Target: a band gap of 2.54 eV ± 0.01 eV for ZnS (zinc blende). Parameter varied: biaxial strain in the (111) plane. Method: r2SCAN, Quantum ESPRESSO. Calculations can be carried out at the following settings only: -1, -0.5, 0, +0.5 and +1 %.

At -0.5 % the first result is 2.67 eV. This is too high. As the direction is not yet known, a second run is made at +0.5 %, giving 2.60 eV. Drawing a straight line through the two latest results puts the target near +1.36 %, so the next run is at +1 %. It gives 2.54 eV. The value is within the tolerance, which ends the search after three runs.